**Finding the strain along [111] under uniaxial stress that gives CdTe (zinc blende) the minimum direct gap we want**

Here we're looking for the strain along [111] under uniaxial stress that gives CdTe (zinc blende) a minimum direct gap of 0.80 eV, within 0.01 eV. The calculations are done with revPBE+D3(BJ) in PySCF 2.15.1. The geometries come from an earlier relaxation with PBEsol. Keep in mind that the choices are -3, -2, -1 and 0 %. We can't do a run at any other setting.

We start at 0 % and get 0.85 eV. Here the first run already used the outermost setting and landed too high. With only one side left to try, we take -2 %, and the result is 0.79 eV. At -2 % the result is 0.79 eV, within range of 0.80 eV. We're done after two runs.